For 11 crystals of space group C2/m, the aim is to find one with a band gap of 2.83 eV (tolerance 0.10 eV). The band gap was obtained one candidate at a time, using PBE0@PBE in GPAW 26.7.0. All structures were relaxed with PBE before these calculations were carried out.

The known values of mean atomic mass for all candidates are given in the following table.

```
candidate   mean atomic mass (u)
Pb6Te3Se2S                   151
Ga2O3                         37
Ba2LaNbO6                     60
Ba2LaNbSe6                    98
Sr2InSbN4                     58
Na2In2S3                      53
YAlO3                         33
Cd2As2O7                      44
In2Si2O7                      36
Ba2LaNbS6                     70
ZnAg2SnO4                     58
```

Among crystals of space group C2/m, band gap mostly falls as mean atomic mass rises according to earlier results. This trend was used to pick the next candidate.

The search begins with ZnAg2SnO4. Its band gap comes out as 2.14 eV. The value is too low. A candidate with a lower mean atomic mass, Cd2As2O7 at 44 u, was calculated next and yields 3.95 eV. From a straight line through the two most recent results, a mean atomic mass of about 53 u is expected to meet the target. Na2In2S3, with 53 u, is nearest among those left and yields 2.78 eV. This crystal is thus the one that was sought, found after three runs.